The question here is which biaxial strain in the (001) plane brings the strain normal to the plane of TiSiO4 (Cmmm) to 0.9 %, with a tolerance of 0.2 %. The runs were done with PET-MAD-S 1.6 in UPET. Only the settings -3, -1.5, +1.5 and +3 % are available for runs.

Our first run is at +1.5 %. It yields -0.8 %.

The current result is too low. We know that a crystal that is stretched in a plane usually gets thinner across it, so we move to -1.5 %, and the value there is 0.9 %. That is within the tolerance, which ends the search after two runs.